# Gap between filled and empty levels screening across point defects in crystals that contain aluminium

Question: which of 12 point defects in crystals that contain aluminium has a gap between filled and empty levels of 1.8 eV, within 0.1 eV? Gap between filled and empty levels was calculated one candidate at a time with HSE06 in the unnamed plane-wave code. The change in volume per atom of each candidate is known from earlier calculations:

<table>
<tr><th>candidate</th><th>crystal structure</th><th>defect</th><th>change in volume (%)</th></tr>
<tr><td>AlCdBiTe</td><td>R3m</td><td>P-doped, cell of 28 atoms</td><td>−2.245</td></tr>
<tr><td>ScZn3AlO6</td><td>R3m</td><td>Ga-doped, cell of 44 atoms</td><td>0.623</td></tr>
<tr><td>AlAgS2</td><td>P3m1</td><td>5.56% Ge</td><td>0.360</td></tr>
<tr><td>Al4C3</td><td>R-3m</td><td>Tl-doped, cell of 49 atoms</td><td>1.843</td></tr>
<tr><td>Al2Ru</td><td>Fddd</td><td>Pb-doped, cell of 48 atoms</td><td>1.721</td></tr>
<tr><td>Al3InBAs5</td><td>R3m</td><td>Ga-doped, cell of 40 atoms</td><td>−1.177</td></tr>
<tr><td>SrAl4O7</td><td>C2/c</td><td>Se-doped, cell of 24 atoms</td><td>5.125</td></tr>
<tr><td>AlAgTe2</td><td>I-42d</td><td>As-doped, cell of 32 atoms</td><td>−1.488</td></tr>
<tr><td>Al2CuAgTe4</td><td>I-4</td><td>S-doped, cell of 32 atoms</td><td>−2.231</td></tr>
<tr><td>LaAlO3</td><td>R-3c</td><td>As-doped, cell of 40 atoms</td><td>3.581</td></tr>
<tr><td>BaLaAlS4</td><td>P2_1/m</td><td>Sn-doped, cell of 28 atoms</td><td>2.701</td></tr>
<tr><td>Ti4AlN3</td><td>P6_3/mmc</td><td>25% In</td><td>1.258</td></tr>
</table>

In point defects in crystals that contain aluminium, the change in volume per atom and gap between filled and empty levels have mostly moved together in earlier results: a larger change in volume per atom, a larger gap between filled and empty levels. That is used to pick the next candidate.

1. The first run, for Pb-doped Al2Ru, gives 0.0 eV.
2. Below target, so the next candidate has a larger change in volume per atom: Se-doped SrAl4O7 at 5.125 %. It gives 4.6 eV.
3. Fitting a line through the last two results gives a change in volume per atom of roughly 3.053 %. Of the remaining crystals, Sn-doped BaLaAlS4 comes closest with 2.701 %, and gives 0.7 eV.
4. Linear estimate from the last two points: change in volume per atom about 3.385 %. Nearest candidate left: As-doped LaAlO3 at 3.581 %. Result: 3.7 eV.

Nothing found. Going by the data collected and the rule the search follows, the window for change in volume per atom is 2.701 % to 3.581 %, and no remaining candidate sits inside it. The nearest value came from Sn-doped BaLaAlS4: 0.7 eV.